Selecting from crystals that contain sulfur by formation energy

Using r2SCAN+D4 in the unnamed code, we calculate the formation energy of 12 crystals that contain sulfur one by one until a value of -0.41 eV/atom, within 0.06 eV/atom, is found.

The mean atomic mass of each candidate is already known and is listed below.

| candidate | structure | mean atomic mass (u) |
|---|---|---|
| Al2SeS | P-6m2 | 41.2 |
| Li3SI | R3 | 36.0 |
| Be2InCuS4 | I-42m | 40.6 |
| Ag3SI | R3 | 96.5 |
| Na2SO4 | Fddd | 20.3 |
| Cd8TeSe3S4 | Pm | 87.0 |
| Cs6TeSF2 | Fm-3m | 99.5 |
| Cd3Hg3Te3Se2S | Cm | 126.0 |
| Bi4SeS5 | Pm | 107.5 |
| Hg2SeS | I-42d | 128.1 |
| Zn3Cd2SeS4 | I-4m2 | 62.8 |
| LiGaS2 | I-42d | 35.2 |

Earlier results for crystals that contain sulfur show a tendency for the formation energy to be higher when the mean atomic mass is higher. This is used to guide the selection.

The first candidate is Cs6TeSF2, with a formation energy of -1.88 eV/atom.

Because this is too low, the search moves to Hg2SeS, a crystal with a higher mean atomic mass of 128.1 u. Its result is -0.25 eV/atom.

A straight line through the last two results puts the target at a mean atomic mass of about 125.3 u. Of the crystals left, Cd3Hg3Te3Se2S comes nearest, with 126.0 u, and gives -0.39 eV/atom.

The search thus ends with this crystal, which meets the target within the tolerance.